We want to know at what biaxial strain in the (0001) plane the volume per atom of MoSe2 (P6_3/mmc) comes to 19.35 Å³, give or take 0.04 Å³. To find out, we run LDA in CP2K 2026.2. Runs can only be done at the following settings: -1.5, -0.75, 0, +0.75 and +1.5 %.

Starting at 0 %, we obtain 19.68 Å³.

We know that stretching a crystal usually gives it more volume. With the current value too high, that points towards -0.75 %, and the run there gives 19.47 Å³.

The linear estimate from the last two runs is about -1.18 %. At -1.5 %, the nearest available setting, we get 19.25 Å³.

The target of 19.35 Å³ lies between the results for the neighbouring settings -1.5 % and -0.75 %, but neither result is within the tolerance. The closer of the two is -1.5 %, with 19.25 Å³. A straight line between the two results reaches 19.35 Å³ at about -1.16 %.